The aim is to find, among 16 titanium vacancies, one with a defect formation energy of 3.908 eV (tolerance 0.200 eV). Candidates are calculated one by one using PBEsol in VASP 6.6.1.

Previous calculations supply the outward shift of the neighbours of each candidate, shown in the table that follows.

| candidate | crystal structure | defect | mean outward shift of neighbours (Å) |
|---|---|---|---|
| HfTiCN | P4/mmm | Ti vacancy, −1% biaxial strain in the (001) plane, cell of 31 atoms | 0.11 |
| TiAlRu2 | Heusler | Ti vacancy, cell of 31 atoms | -0.06 |
| Ti3Sb | Pm-3n | Ti vacancy, cell of 31 atoms | 0.01 |
| CaTiB4C4 | P4/m | Ti vacancy, cell of 39 atoms | 0.03 |
| La2Ti2SiO9 | C2/m | Ti vacancy (site 1 of 2), cell of 27 atoms | 0.19 |
| TiCoAs | half-Heusler | Ti vacancy, cell of 23 atoms | -0.04 |
| HfTiNb2N4 | Pmm2 | Ti vacancy, cell of 31 atoms | 0.09 |
| ZrHfTiN3 | P2/m | Ti vacancy (site 1 of 2), cell of 23 atoms | 0.10 |
| TiAs | P6_3/mmc | Ti vacancy, cell of 31 atoms | -0.10 |
| TiTaSi4 | F222 | Ti vacancy, cell of 35 atoms | -0.03 |
| YTiGe | P4/nmm | Ti vacancy, cell of 23 atoms | -0.03 |
| Zr3Hf2TiN6 | P3m1 | Ti vacancy, cell of 47 atoms | 0.10 |
| Ti4Co7Ge6 | Im-3m | Ti vacancy, cell of 33 atoms | -0.04 |
| TiH2 | fluorite | Ti vacancy, cell of 47 atoms | -0.04 |
| TiPtSi | Pnma | Ti vacancy, cell of 23 atoms | -0.02 |
| TiZn3 | Cu3Au type | Ti vacancy, cell of 31 atoms | -0.06 |

Earlier work on titanium vacancies suggests that their outward shifts of the neighbours and defect formation energies mostly rise together, a larger outward shift of the neighbours going with a higher defect formation energy. That guided the selection here.

1. The search begins with the Ti vacancy in TiZn3, whose defect formation energy comes out at 2.176 eV.
2. With the result too low, the next choice is the Ti vacancy in TiPtSi, which has a larger outward shift of the neighbours (-0.02 Å). The calculation gives 3.258 eV.
3. Taking the last two results as points on a straight line places the target at an outward shift of the neighbours near 0.00 Å. With 0.01 Å, the Ti vacancy in Ti3Sb is the nearest remaining candidate. It gives 1.450 eV.
4. Against expectation, the Ti vacancy in Ti3Sb took the result away from the target. Clearly more than outward shift of the neighbours is involved. The search proceeds with the remaining candidates. To bring the value up, a candidate with a larger outward shift of the neighbours is needed. The Ti vacancy in ZrHfTiN3, whose outward shift of the neighbours is 0.10 Å, gives 3.744 eV.

The search ends with this crystal, whose result is within the tolerance.